Finding the biaxial strain in the (0001) plane that gives MoS2 (P6_3/mmc) a chosen band gap

The task is to find the biaxial strain in the (0001) plane at which the band gap of MoS2 (P6_3/mmc) reaches 1.248 eV, within 0.003 eV. We answer this with G0W0@LDA calculations in ABINIT 10.8.3. All structures were first relaxed with PBE+D3(BJ) and then used as they were. Runs are limited to -1, 0, +1 and +2 %, and no other setting can be chosen.

A first run at 0 % yields 1.240 eV. The result lies below the target. A second run at +1 % is needed to find the direction, and it gives 1.226 eV. A straight line through the last two runs reaches the target at about −0.6 %. The nearest setting available is −1 %, which gives 1.254 eV. The workflow stops here and reports that no setting reaches the target. The target of 1.248 eV lies between the results of the adjacent settings −1 % and 0 %, and neither is within the tolerance. Of the two, −1 % is closer, giving 1.254 eV. A linear estimate between them suggests about −0.6 %.